The question is which of 13 crystals that contain nickel reaches a mean nearest-neighbour distance of 2.486 Å to within 0.010 Å. Candidates are calculated one after another with MACE-MPA-0 in MACE 0.3.16.

The candidates with their known mean atomic mass are as follows.

| candidate | mean atomic mass (u) |
|---|---|
| CaNi2Ge2 (I4/mmm) | 60.5 |
| NiRu (P-3m1) | 79.9 |
| Co2NiPdGe4 (Pm) | 71.7 |
| Mn2GaTlNi4 (R-3m) | 77.3 |
| Ni8Si7Ge (R3) | 46.2 |
| Ni3Sn (Cu3Au type) | 73.7 |
| Ni2Pd2SiGe (P-6m2) | 71.8 |
| NiCu2Pt (Pmm2) | 95.2 |
| NiPdGe (Amm2) | 79.2 |
| MgFe4NiO8 (R3m) | 31.0 |
| NiPt (CsCl type) | 126.9 |
| LaCoNi4 (Cmmm) | 72.1 |
| Hf2MnNi (P4/mmm) | 117.7 |

The choice is guided by earlier results for crystals that contain nickel: in most of them, a higher mean atomic mass is accompanied by a larger mean nearest-neighbour distance. The first candidate is NiRu, and its mean nearest-neighbour distance comes out at 2.547 Å. The result exceeds the target. The next candidate therefore has a lower mean atomic mass: Co2NiPdGe4 (71.7 u), which gives 2.377 Å. On a linear estimate the target corresponds to a mean atomic mass of about 77.0 u. Among those left, Mn2GaTlNi4 lies closest with 77.3 u. Its result is 2.480 Å. That identifies the crystal in question, and the search stops here.